### Mean nearest-neighbour distance of In4As3P (Amm2) as a function of share of In replaced by Al

Search log for In4As3P (Amm2): which share of In replaced by Al gives a mean nearest-neighbour distance of 2.497 Å, with a tolerance of 0.010 Å? Each point is a SevenNet-l3i5 calculation in SevenNet 0.13.0. Only 0, 25, 50, 75 and 100 % are available as settings for the runs.

Starting point 100 % yields 2.431 Å. With the starting run at the edge of the range and its value too low, all remaining candidates lie on one side. Result for 50 %: 2.500 Å. This meets the tolerance. Search finished.